### Finding a crystal with a wanted formation energy among crystals of space group P4/mmm

Among 12 crystals of space group P4/mmm, I looked for one with a formation energy of -2.5380 eV/atom, within 0.0900 eV/atom, calculating the formation energy with MACE-MPA-0 in MACE 0.3.16 for one candidate at a time.

As a starting point, here are the mean nearest-neighbour distances of the candidates from earlier calculations.

| candidate | mean nearest-neighbour distance (Å) |
|---|---|
| NbSnPb2S6 | 2.6271 |
| Ca2TaInO6 | 2.1427 |
| La2MgTiO6 | 2.0891 |
| NaRu2BiO6 | 2.1210 |
| Rh2Pb2O5 | 2.1667 |
| Hf2Co4SiGe | 2.5248 |
| TaMoC2 | 2.2141 |
| SnPbSeS | 3.0205 |
| PrTiSO2 | 2.2306 |
| ZrTaSi2 | 2.6137 |
| NbIr | 2.8245 |
| BaCa2Ru3O9 | 2.1269 |

To choose the next candidate, I relied on earlier results for crystals of space group P4/mmm: those with a larger mean nearest-neighbour distance mostly show a higher formation energy.

1. I began with NbSnPb2S6, whose formation energy came out as -0.3215 eV/atom.
2. Since this exceeds the target, I turned to a crystal with a smaller mean nearest-neighbour distance, namely La2MgTiO6 (2.0891 Å), and obtained -3.3162 eV/atom.
3. A linear estimate from the last two results gives a mean nearest-neighbour distance of about 2.2289 Å. The closest remaining candidate is PrTiSO2, with 2.2306 Å, which gave -2.5534 eV/atom.

The target is met by PrTiSO2, at -2.5534 eV/atom, after three runs in all.